Worked example: the thickness of a film with (10-10) faces at which Zr (hcp) reaches a given density of states near the Fermi level

Worked exercise: using PBE in FLEUR, determine the thickness of a film with (10-10) faces for which the density of states near the Fermi level of Zr (hcp) equals 1.201 states/eV per atom to within 0.020 states/eV per atom. The crystal structures had been relaxed beforehand with PBEsol. The settings at which a run can be made are 8.3, 11, 13.8 and 16.5 Å, and none besides.

The first run, at 13.8 Å, gives 1.268 states/eV per atom.

Since the result is too high and its trend is not yet known, a second calculation is carried out at 8.3 Å, giving 1.665 states/eV per atom.

The direction was wrong, so 16.5 Å, on the opposite side, comes next, giving 1.197 states/eV per atom.

The target is reached at 16.5 Å, where the value is 1.197 states/eV per atom, after three runs.